The search runs over 12 crystals of space group Cmmm that contain oxygen. The target Young's modulus is 142 GPa, within 4 GPa. One candidate at a time gets a MACE-MPA-0 calculation in MACE 0.3.16. Earlier calculations already give the formation energy for each candidate. The table shows them.

```
candidate   formation energy (eV/atom)
BaSrHf2O6                      −3.5241
Ba3ZrSn2O9                     −2.6848
TaNb3O8                        −2.6517
NaSrSn2O6                      −1.9004
LuNbO4                         −3.2057
Hf2Sn3O10                      −2.5522
Hf2GeSnO8                      −2.7088
Na6AgAuO4                      −1.1552
Ge3PbO8                        −1.5112
Zr2TiSiO8                      −3.1233
TiIrO4                         −1.9533
SiGeS2O2                       −0.9809
```

Among crystals of space group Cmmm that contain oxygen, earlier results link the two properties. A higher formation energy mostly comes with a lower Young's modulus. That guides the next choice.

The first candidate is BaSrHf2O6. Its Young's modulus comes out at 234 GPa. Above target. We go to Hf2Sn3O10, with its higher formation energy of −2.5522 eV/atom, and get 234 GPa. That is too high. So we want a crystal whose formation energy is higher. We take Ge3PbO8, with a formation energy of −1.5112 eV/atom. It gives 242 GPa. The result for Ge3PbO8 moved away from the target. That goes against the rule of thumb. So the formation energy is not all that matters. Since the value is too high, the next candidate should have a higher formation energy. For SiGeS2O2 (−0.9809 eV/atom), the result is 144 GPa. This is close enough. SiGeS2O2 comes out at 144 GPa. In total we needed four runs.